**Which of the crystals of space group R3m reaches the wanted maximum zone-centre phonon frequency without LO shift**

Which of 11 crystals of space group R3m reaches a maximum zone-centre phonon frequency without LO shift of 796 cm⁻¹, within 20 cm⁻¹? To answer this, the maximum zone-centre phonon frequency without LO shift is computed with PBEsol in VASP 6.6.1 for one candidate at a time. The table below gives the mean atomic mass of each candidate, which is available before the search begins.

```json
[
  {"candidate": "NiS", "mean atomic mass (u)": 45},
  {"candidate": "Mg2Cd2HgS5", "mean atomic mass (u)": 63},
  {"candidate": "AuCSN", "mean atomic mass (u)": 64},
  {"candidate": "CdPbTeSe", "mean atomic mass (u)": 132},
  {"candidate": "GeSiC2", "mean atomic mass (u)": 31},
  {"candidate": "ZnSnN2", "mean atomic mass (u)": 53},
  {"candidate": "Zn4CdSeS4", "mean atomic mass (u)": 58},
  {"candidate": "ZnAlGaO4", "mean atomic mass (u)": 32},
  {"candidate": "GaTlSeS", "mean atomic mass (u)": 96},
  {"candidate": "AlGaAsP", "mean atomic mass (u)": 51},
  {"candidate": "Al2GaIn2P5", "mean atomic mass (u)": 51}
]
```

For crystals of space group R3m, a higher mean atomic mass has mostly been found together with a lower maximum zone-centre phonon frequency without LO shift in earlier results. The search uses this to decide which candidate to calculate next.

Starting the search, NiS is calculated first and gives 392 cm⁻¹.

The result falls short of the target, so the search moves to GeSiC2, whose mean atomic mass of 31 u is lower. It gives 803 cm⁻¹.

Since the result lies within the tolerance around the target of 796 cm⁻¹, this crystal is the one sought, and the search is complete.